Task: find the biaxial strain in the (010) plane at which the volume per atom of TiRuO4 (P2_1/c) reaches 9.92 Å³, within 0.02 Å³. Calculations use PBE in the unnamed code. Only 0, +1, +2 and +3 % are available as settings for the runs.

At +2 %, the first calculation yields 10.02 Å³. The result so far is too high, and stretching a crystal usually gives it more volume. On that basis the search continues with +1 %, which returns 9.91 Å³. That meets the target of 9.92 Å³ within the set tolerance, so no further runs are needed. Interpolation gives approximately +1.09 % for an exact value of 9.92 Å³.